### Which of the crystals that contain aluminium has the wanted elastic constant C11?

Which of 14 crystals that contain aluminium has an elastic constant C11 of 211.97 GPa, within 7.00 GPa? We calculate the elastic constant C11 with PBEsol in the unnamed code, one candidate at a time. Earlier calculations give the volume per atom for every candidate, as shown in the following table.

| candidate | volume per atom (Å³) |
|---|---|
| Al2NiRh (P4/mmm) | 12.471 |
| Ti2Al9Ni2Cu2 (P3m1) | 15.284 |
| Al5GaN6 (P31m) | 10.614 |
| Sc3AlInN5 (R3m) | 10.870 |
| Al3NiPtRu (P4mm) | 13.068 |
| GaAlN2 (P3m1) | 10.926 |
| AlFe7 (I4/mmm) | 11.058 |
| Ti2AlPt (P3m1) | 15.725 |
| NbAl5Rh4 (P4/mmm) | 13.775 |
| Al3NiCu (P3m1) | 13.941 |
| Nb4AlSiN2 (P-6m2) | 13.487 |
| AlCuIrRu (P3m1) | 13.365 |
| TaAlMoC (P6_3mc) | 13.595 |
| ScAl2InN4 (P3m1) | 12.594 |

For crystals that contain aluminium, a larger volume per atom has mostly gone together with a lower elastic constant C11 in earlier results, and this helps us decide which candidate to try. The first candidate is Al2NiRh, with an elastic constant C11 of 265.76 GPa. That is too high. Moving to a larger volume per atom, we take NbAl5Rh4, whose volume per atom is 13.775 Å³. Its result is 336.63 GPa. The result for NbAl5Rh4 moved away from the target, against the rule of thumb. So the volume per atom is not all that counts. The search goes on. Since the result is above the target, we look for a larger volume per atom. Ti2AlPt, at 15.725 Å³, gives 210.08 GPa. Since this is close enough to 211.97 GPa, we have found the crystal and stop here after three runs.